Matching a target shear modulus within crystals of space group P4/mmm

Which of 15 crystals of space group P4/mmm has a shear modulus of 17.42 GPa, within 4.00 GPa? You calculate the shear modulus for one candidate at a time with MACE-MPA-0 in MACE. Previous calculations supply the mean nearest-neighbour distance of all candidates, listed below.

```
candidate,mean nearest-neighbour distance (Å)
La2AlFeO6,2.075
Ba2CaSn3O9,2.231
NaSb,3.292
Cu5Ag,2.569
Fe2PdRh,2.650
NbCo2Ir,2.646
TiTaCN,2.176
GaNi3Hg2,2.620
V13Ni3,2.555
Nb3W,2.830
Ti2AlCo,2.678
Mg2ZrSnO6,2.176
Al3Co,2.540
CaSn2PbO6,2.204
La2TiCoS6,2.464
```

Earlier results for crystals of space group P4/mmm show that a larger mean nearest-neighbour distance mostly goes with a lower shear modulus. We use this to choose the next candidate. First you compute V13Ni3 and get 56.56 GPa. To bring the value down, you take Ti2AlCo, with a larger mean nearest-neighbour distance (2.678 Å), and obtain 42.51 GPa. A linear estimate from the last two results points to a mean nearest-neighbour distance near 2.898 Å. The closest remaining candidate is Nb3W (2.830 Å), which yields 28.69 GPa. That is too high, so the next candidate has a larger mean nearest-neighbour distance: NaSb, with 3.292 Å. It gives 16.19 GPa. NaSb yields 16.19 GPa and meets the target. This takes four runs in total.